At which uniaxial strain along z does the pressure of SiC (wurtzite) reach -2.5 GPa, within 0.2 GPa? Calculations with LDA in the unnamed plane-wave code answer this. Runs are available only at +0.6, +1.2, +1.8 and +2.4 %.

The run at +0.6 % comes first and gives -1.3 GPa. So far the value was too high. The next setting, +1.8 %, lies on the side indicated by the fact that stretching a crystal lowers the pressure in it. Its result was -3.9 GPa. A linear estimate points to roughly +1.15 %, so the next run is at the nearest setting, +1.2 %. It gives -2.6 GPa. This lies within the tolerance of the target, so the search ends.